## Screening films that contain gallium for a target ionisation energy

Target: an ionisation energy of 4.96 eV, within 0.03 eV, among 10 films that contain gallium. Candidates are run one by one with r2SCAN in VASP 6.6.1. Structures were relaxed beforehand with PBEsol. Earlier calculations give the following band gap for the candidates.

| candidate | crystal structure | film | band gap (eV) |
|---|---|---|---|
| Ga2In2SbAs3(11-20) | R3m | 4.2 Å | 1.658 |
| Ga2SbAs(11-20) | R3m | 4.2 Å | 1.464 |
| LiGaS2(010) | Pna2_1 | 15.8 Å | 3.432 |
| Ga2In3SbAs4(100) | Imm2 | 8.5 Å | 1.057 |
| Al4GaSb5(100) | Imm2 | 4.4 Å | 1.573 |
| Al2GaInSb4(010) | Cm | 11.0 Å | 0.746 |
| AlGa2In2P5(11-20) | R3m | 6.0 Å | 0.759 |
| GaBi(110) | zinc blende | 9.0 Å | 0.217 |
| Ga3Sb2P(11-20) | P3m1 | 8.3 Å | 0.968 |
| Ga4InSbAs4(11-20) | R3m | 8.3 Å | 1.137 |

Earlier results for films that contain gallium show that those with a larger band gap mostly have a higher ionisation energy. This guides the choice here.

First: Ga2In2SbAs3(11-20), with an ionisation energy of 5.29 eV. Above the target. A smaller band gap is tried with Ga4InSbAs4(11-20) (1.137 eV), which gives 5.05 eV. The last two results, on a straight line, call for a band gap near 0.942 eV. Ga3Sb2P(11-20) comes closest with 0.968 eV and gives 4.94 eV. This is the crystal the search was for, and no further candidate is checked.